Among 16 single layers, we look for an effective hole mass of 2.77 mₑ, within 0.05 mₑ, by computing one candidate at a time with PBE in GPAW 26.7.0. We relax all crystal structures with PBEsol before these calculations.

Earlier calculations give the following values of minimum direct gap for the candidates.

```
candidate	minimum direct gap (eV)
Ga3H2N3	1.4
Sb2Te2S	0.9
ScSbSe3	1.5
As2Te3	1.0
Mo3Se2S4	1.7
GaIn2Sb3S9	1.3
LiBiCl4	3.2
HgSbSeS2	1.1
NaBiCl4	3.1
Mo2Se3S	1.6
W2Se3S	1.7
Ti2Se3S	0.4
PtSnS4	1.8
Ge5SnSe3S3	1.1
Ga3As3H2	0.8
GaIn2Sb3Se9	1.0
```

Earlier results for single layers show that those with a larger minimum direct gap mostly have a larger effective hole mass, and this guides the choice of candidates.

The first candidate is As2Te3, whose effective hole mass comes out at 0.32 mₑ. The result lies below the target, which points to NaBiCl4 with its larger minimum direct gap of 3.1 eV. It yields 2.77 mₑ. This crystal is therefore the one we look for, and the search ends.